Goal: find the biaxial strain in the (001) plane at which Zn2CdO3 (Cmc2_1) has a strain normal to the plane of -1.133 %, give or take 0.200 %. Method: MACE-MPA-0 in MACE 0.3.16. The runs are limited to the following settings: -2, -1, +1 and +2 %.

Starting point +2 %, result -2.142 %. A crystal that is stretched in a plane usually gets thinner across it. Given that the value is too low, +1 % is the sensible next setting, and it gives -1.048 %. That is within the tolerance, so the search stops here. An interpolation between runs puts exactly -1.133 % at about +1.08 %.